**Search over volume per atom for a wanted pressure of Lu (fcc)**

The volume per atom at which the pressure of Lu (fcc) reaches -4.9 GPa, within 0.6 GPa, was determined by calculations with LDA in VASP. No runs can be made at settings other than 15.363, 22.547, 25.563, 26.647, 27.672 and 28.697 Å³.

The search was started at 25.563 Å³, where 0.2 GPa was obtained. So far the value is too high. The next setting, 26.647 Å³, was picked on the side indicated by the fact that a smaller volume means a higher pressure, and it gave -1.7 GPa. A straight line through the last two results gives about 28.5 Å³ for the target. The nearest available setting is 28.697 Å³, which gave -4.7 GPa. This agrees with the target of -4.9 GPa within the tolerance. In total, three runs were made.